The aim here is to find the pressure at which the lattice parameter b of AlB3N4 (Pmm2) reaches 5.540 Å within 0.030 Å, using PET-OMAD-S+D3(BJ) calculations in UPET 0.3.1. Runs are available at 0, 2, 4 and 8 GPa and at no other settings, which means the setting in question can only be one of these.

A first calculation at 0 GPa yields 6.194 Å. It is known that pressure usually shortens the lattice parameters. With the current value too high, this pointed the search toward 4 GPa, and the run there gave 5.766 Å.

From a straight line through the last two runs, the target should be reached at about 6.1 GPa. The next run is therefore made at 8 GPa, the nearest setting available, and gives 5.544 Å. This satisfies the tolerance, and the search is complete.